At which biaxial strain in the (001) plane does the volume per atom of AlP (zinc blende) come to 21.66 Å³, within 0.02 Å³? Calculations with GFN1-xTB in tblite 0.8.0 answer this. The data set covers 0, +0.75, +1.5 and +2.25 % and no intermediate settings.

A first calculation at 0 % yields 21.50 Å³. So far the result is too low, and stretching a crystal usually gives it more volume. This points to +0.75 % as the next setting. It gives 21.66 Å³. This is within the tolerance, so the search ends here.